## Finding the share of P replaced by As that gives GaAlP2 (P-4m2) the wanted mean nearest-neighbour distance

We want to find the share of P replaced by As at which GaAlP2 (P-4m2) has a mean nearest-neighbour distance of 2.3825 Å, within 0.0050 Å. The runs are done with SevenNet-0 in SevenNet 0.13.0. Keep in mind that calculations are available only at 0, 25, 50, 75 and 100 %, so the answer has to be one of these settings.

The first run, at 50 %, gives 2.4095 Å. Too high. To learn which direction helps, we make a second run at 100 % and obtain 2.4824 Å. From the last two runs, a linear estimate gives roughly 31 %. The closest available choice is 25 %, where we find 2.3937 Å. Not far enough yet. A run further along, at 0 %, yields 2.3820 Å. That is within the tolerance, which ends the search after four runs. Interpolated between the runs we made, the setting for exactly 2.3825 Å is about 1.1 %.